The aim is to find the strain along [0001] under uniaxial stress at which AlGa2InAs4 (R3m) has a minimum direct gap of 0.307 eV, within 0.010 eV. The minimum direct gap is calculated with PBE+D4 in CP2K 2026.2. The available settings are limited to -3, -2, -1 and 0 %.

The first run, at 0 %, gives 0.168 eV. The first run sat at the limit of the available settings and fell short of the target. The next run, with -1 %, gives 0.229 eV.

A linear estimate from the last two runs places the target near -2.3 %. The closest setting that can be run is -2 %, and it gives 0.282 eV. The value moved toward the target without reaching it. A run further on, at -3 %, gives 0.337 eV. None of the available settings gives a result within the tolerance. The target 0.307 eV lies between the results of the neighbours -3 % and -2 %. The closer one is -2 %, at 0.282 eV. A linear estimate places the target at about -2.5 %.